In this example, the biaxial strain in the (0001) plane is sought at which the strain normal to the plane of MnSnO3 (R-3) reaches 2.932 %, within 0.300 %. The question is answered by calculations with PET-OMat-S in UPET. For this question, the settings at which runs can be carried out are -3, -1.5, +1.5 and +3 %, and no others.

At +3 %, the first run gives -2.697 %. The result obtained so far is too low. This can be corrected by using the fact that a crystal that is stretched in a plane usually gets thinner across it. On that basis +1.5 % is chosen, giving -1.423 %. A straight line through the last two runs reaches the target at about -3.6 %. The nearest setting available is -3 %, where 2.941 % is obtained. The result is close enough to the target, 2.932 %, and no further runs are needed. In total, three runs were made.